Which pressure gives Ta3SbO10 (P4mm) a band gap of 1.561 eV, to within 0.020 eV? We find out by calculating with PBEsol in VASP. The runs are limited to 0, 3, 6 and 9 GPa, and nothing in between.

We start at 0 GPa and get 1.394 eV. Starting at an end of the range, we get a value that is too low. That leaves one direction to search in. 6 GPa comes next and gives 1.683 eV. Fitting a straight line to the last two results, we land at roughly 3.5 GPa. The closest setting is 3 GPa, and there we get 1.560 eV. This one lands close enough to 1.561 eV, inside the tolerance, and the search ends.